Screening crystals of three elements by maximum zone-centre phonon frequency without LO shift

Among 9 crystals of three elements, we look for one with a maximum zone-centre phonon frequency without LO shift of 321.0 cm⁻¹ ± 20.0 cm⁻¹. Candidates are calculated one by one with MACE-MPA-0+D3(BJ) in MACE 0.3.16.

From earlier calculations, the candidates have the following volumes per atom:

| candidate | structure | volume per atom (Å³) |
|---|---|---|
| LuYO3 | R32 | 14.0 |
| Sb2TeSe2 | R-3m | 27.9 |
| LaAlO3 | cubic perovskite | 10.9 |
| GaCuCl4 | C2/m | 22.4 |
| HfPtS4 | P2/m | 19.9 |
| MgZn5O6 | R3 | 12.1 |
| NbBiO4 | P2/c | 13.3 |
| MgSiO3 | C2/m | 9.2 |
| InTlP2 | R3m | 26.5 |

Guide: among crystals of three elements, earlier results link a larger volume per atom with a lower maximum zone-centre phonon frequency without LO shift in most cases. First candidate: MgZn5O6, with 524.7 cm⁻¹. The value exceeds the target, so the choice moves to a larger volume per atom. LuYO3 (14.0 Å³) gives 588.1 cm⁻¹. LuYO3 moved the result away from the target, against the rule of thumb. So volume per atom is not all that counts. The search continues. Since the value is too high, the next candidate has a larger volume per atom: GaCuCl4, with 22.4 Å³. Result: 275.0 cm⁻¹. Linear estimate from the last two results: volume per atom about 21.2 Å³. The nearest remaining candidate, HfPtS4 at 19.9 Å³, gives 340.4 cm⁻¹. The search is over: this is the crystal sought. Total: four runs.